Finding the biaxial strain in the (100) plane that gives SiGeSn (Cm) a chosen minimum direct gap

The goal is to find the biaxial strain in the (100) plane that gives SiGeSn (Cm) a minimum direct gap of 0.550 eV, within 0.009 eV. Calculations with r2SCAN in the unnamed code are used for this. The set of possible settings is -0.8, 0, +0.8 and +1.6 %, and no others can be run.

At +1.6 %, the first run gives 0.361 eV.

The first result, taken at the outermost setting, was under the target. The search can only move one way from there, so +0.8 % followed, giving 0.435 eV.

I drew a straight line through the last two results. It meets the target at about -0.44 %. The nearest setting is -0.8 %, which gives 0.544 eV.

This result is within the tolerance of the target. The search ends here.

All runs are collected in the following table. They appear in the order in which they were done.

\begin{tabular}{lr}
\hline
strain (\%) & minimum direct gap (eV) \\
\hline
1.6 & 0.361 \\
0.8 & 0.435 \\
-0.8 & 0.544 \\
\hline
\end{tabular}